GaP (zinc blende): reaching a target electron affinity by varying the thickness of a film with (110) faces

At which thickness of a film with (110) faces does the electron affinity of GaP (zinc blende) reach 4.23 eV, within 0.02 eV? We answer this with calculations using PBEsol in VASP. Settings in between cannot be run. The allowed settings are 3.9, 7.7, 11.6 and 15.4 Å.

A first run at 11.6 Å gives 4.28 eV. The result is above the target. We do not yet know the direction. A second run at 15.4 Å gives 4.30 eV.

The result drifted from the target. So we turn around and run at 7.7 Å. It gives 4.24 eV. This result matches 4.23 eV within the tolerance. So the search is complete.